Finding a chosen density of states near the Fermi level in one of the crystals of space group P2_1/m

Candidates: 8 crystals of space group P2_1/m. Wanted: a density of states near the Fermi level of 0.392 states/eV per atom, tolerance 0.006 states/eV per atom. The density of states near the Fermi level is computed candidate by candidate with optB88-vdW in VASP 6.6.1. The input structures had been relaxed with PBE first. The mean atomic mass is already known for every candidate:

<table>
<tr><th>candidate</th><th>mean atomic mass (u)</th></tr>
<tr><td>Pt2SiGe</td><td>122.7</td></tr>
<tr><td>Ni2SiGe</td><td>54.5</td></tr>
<tr><td>CoNiSiGe</td><td>54.6</td></tr>
<tr><td>ZrHfSi2</td><td>81.5</td></tr>
<tr><td>Pd2SiGe</td><td>78.4</td></tr>
<tr><td>PdPtSi2</td><td>89.4</td></tr>
<tr><td>NiPdSiGe</td><td>66.5</td></tr>
<tr><td>Co2SiGe</td><td>54.6</td></tr>
</table>

Known trend for crystals of space group P2_1/m: as mean atomic mass rises, density of states near the Fermi level mostly falls. The choice of candidates follows this.

Pt2SiGe is calculated first. It gives 0.266 states/eV per atom. That is too low. Next comes a crystal with a lower mean atomic mass: PdPtSi2, at 89.4 u. It gives 0.252 states/eV per atom. Unexpected: PdPtSi2 ends up further from the target. The mean atomic mass is not the whole story. The search continues. NiPdSiGe follows, as its mean atomic mass of 66.5 u is lower and the last result was too low. The result is 0.361 states/eV per atom. Too low. So the next pick has a lower mean atomic mass. CoNiSiGe, with 54.6 u, gives 0.396 states/eV per atom. This is the crystal the search was for. The search ends.